Among 8 films with (010) faces that contain arsenic, we look for one with a minimum direct gap of 1.07 eV, within 0.03 eV. We calculate candidates one by one with PBE in GPAW 26.7.0. The table lists the mean nearest-neighbour distance of every candidate, taken from earlier calculations.

| candidate | crystal structure | film | mean nearest-neighbour distance (Å) |
|---|---|---|---|
| AlGa2Sb2As(010) | Imm2 | 4.3 Å | 2.550 |
| Ga5SbAs4(010) | Cm | 8.3 Å | 2.500 |
| Ga2InAs3(010) | Imm2 | 18.7 Å | 2.516 |
| AlGa3Bi2As2(010) | Cm | 10.8 Å | 2.558 |
| AlGa2SbAs2(010) | Cm | 4.2 Å | 2.473 |
| AlGaInAs3(010) | Imm2 | 10.4 Å | 2.513 |
| GaCuAsCl(010) | Cc | 7.9 Å | 2.311 |
| AlIn4As5(010) | Cm | 8.6 Å | 2.583 |

Earlier results for films with (010) faces that contain arsenic show that those with a larger mean nearest-neighbour distance mostly have a smaller minimum direct gap. We use this to guide the choice. First we calculate AlGa3Bi2As2(010), which gives a minimum direct gap of 0.44 eV. Too low. A smaller mean nearest-neighbour distance should help, so we try AlGa2SbAs2(010) (2.473 Å) and get 1.56 eV. Joining the last two results with a straight line, we expect the target near a mean nearest-neighbour distance of 2.510 Å. The nearest candidate left is AlGaInAs3(010), with 2.513 Å. It yields 0.95 eV. The last two results, on a straight line, place the target at a mean nearest-neighbour distance near 2.505 Å. Ga5SbAs4(010) lies closest with 2.500 Å and gives 1.08 eV. So this is the crystal we want. The search takes four runs in total.